### Minimum direct gap of Rb2Se3 (Cmc2_1) as a function of strain along [010] under uniaxial stress

Calculations with PBEsol in VASP were used to find the strain along [010] under uniaxial stress that brings the minimum direct gap of Rb2Se3 (Cmc2_1) to 0.849 eV within 0.004 eV. Calculations are available only at -2.25, -1.5, -0.75 and 0 %.

At -1.5 %, the first calculation yields 0.820 eV. As the value is below the target and its dependence on the setting is not yet known, a further run was made at -0.75 %, yielding 0.848 eV. The result agrees with the target of 0.849 eV within the tolerance, so no further runs were made.